The aim is to identify which of 12 crystals of three elements has a volume per atom of 13.1 Å³, within 0.8 Å³. The volume per atom is calculated for one candidate at a time with SCAN in VASP 6.6.1. Known values of the mean atomic mass for all candidates are given in the following table.

```
candidate,mean atomic mass (u)
Cd4TeS3 (P-43m),84.2
Si6GeSn (P-42m),45.0
GeSn4C3 (Amm2),72.9
InCuAg2 (P3m1),98.5
InBN2 (P-6m2),38.4
InAgSn (half-Heusler),113.8
GaInSb2 (P3m1),107.0
NbVP2 (Imm2),51.4
GaInBi2 (P3m1),150.6
TiGeO3 (cubic perovskite),33.7
AgGaS2 (I-42d),60.4
Pb2SO5 (C2/m),65.8
```

For crystals of three elements, earlier results indicate that the volume per atom is mostly larger where the mean atomic mass is higher. The candidates are chosen on this basis. The search begins with GaInBi2, giving 34.9 Å³. To bring the value down, the search moved to a lower mean atomic mass: Si6GeSn, with 45.0 u, gave 22.0 Å³. Since the value was above the target, TiGeO3 was tried next, with a lower mean atomic mass of 33.7 u. The result was 11.5 Å³. A straight line through the last two results put the target at a mean atomic mass of about 35.4 u. Of the remaining candidates, InBN2 came nearest (38.4 u) and gave 11.6 Å³. The search was ended without a match. On the basis of the results so far and the rule that guided the search, the wanted crystal is expected to have a mean atomic mass between 38.4 u and 45.0 u, but none of the untried candidates falls in that range. The closest result was obtained for InBN2, at 11.6 Å³.